In this example, the strain along [110] under uniaxial stress is sought at which the band gap of YSc2InN4 (I4/mmm) reaches 0.616 eV, within 0.004 eV. The question is answered by calculations with PBE in Quantum ESPRESSO. Calculations can be run only at the following settings: -2.4, -1.6, -0.8 and 0 %.

The search is started at -0.8 %, where 0.685 eV is obtained. So far the value is too high. One run is not enough to show which way to go, so the calculation is repeated at -1.6 %, giving 0.655 eV. If a straight line is drawn through the last two results, the target is reached at about -2.64 %. The run is made at the nearest available setting, -2.4 %, and gives 0.618 eV. The required accuracy has been reached, and the search is finished with three runs.